**Adjustment of the mean nearest-neighbour distance of BaClF (P4/nmm) by variation of the pressure**

The question is at which pressure the mean nearest-neighbour distance of BaClF (P4/nmm) reaches 2.8038 Å, within 0.0020 Å. It is answered by r2SCAN calculations in VASP. Only the settings 0, 0.5, 1 and 2 GPa can be used for the runs.

At 0 GPa, a value of 2.8393 Å is found in the first run. Because pressure usually brings the atoms closer together, a value that is too high indicates on which side the next setting should lie. The setting 1 GPa was taken and yielded 2.8200 Å. The linear estimate from the last two runs is about 1.84 GPa. At 2 GPa, the closest setting available, 2.8027 Å is obtained. The result lies close enough to the target, and no further runs are needed. In total, three runs were made.